We seek, among 10 crystals of two elements, a crystal with a transverse speed of sound of 3.283 km/s. A deviation of 0.100 km/s is accepted. Each candidate is calculated separately with PET-OMat-S, using UPET 0.3.1. We begin with known results. Earlier calculations provide the volume per atom of each candidate, as listed below.

```json
[
  {"candidate": "Li9Si4", "structure": "P6_3/mmc", "volume per atom (Å³)": 14.88},
  {"candidate": "Na9Pb4", "structure": "Cmcm", "volume per atom (Å³)": 30.54},
  {"candidate": "NiPd", "structure": "P4/nmm", "volume per atom (Å³)": 13.11},
  {"candidate": "CrSi2", "structure": "P6_422", "volume per atom (Å³)": 11.87},
  {"candidate": "Ga3Sn", "structure": "Cm", "volume per atom (Å³)": 23.09},
  {"candidate": "CaAl2", "structure": "cubic Laves", "volume per atom (Å³)": 21.47},
  {"candidate": "CoCu3", "structure": "Pmm2", "volume per atom (Å³)": 11.58},
  {"candidate": "CoCu", "structure": "Imma", "volume per atom (Å³)": 11.34},
  {"candidate": "WGe2", "structure": "I4/mmm", "volume per atom (Å³)": 15.45},
  {"candidate": "SbAs3", "structure": "Pm", "volume per atom (Å³)": 24.75}
]
```

Among crystals of two elements, a larger volume per atom mostly goes with a lower transverse speed of sound. We use this to guide the search.

A first calculation, for Na9Pb4, gives a transverse speed of sound of 1.261 km/s. Too low. We move to a smaller volume per atom and select Ga3Sn, with 23.09 Å³. There the value is 1.766 km/s. The value is too low. A smaller volume per atom is called for, so WGe2 comes next (15.45 Å³). The result is 3.240 km/s. The search is complete after three runs. This is the crystal sought.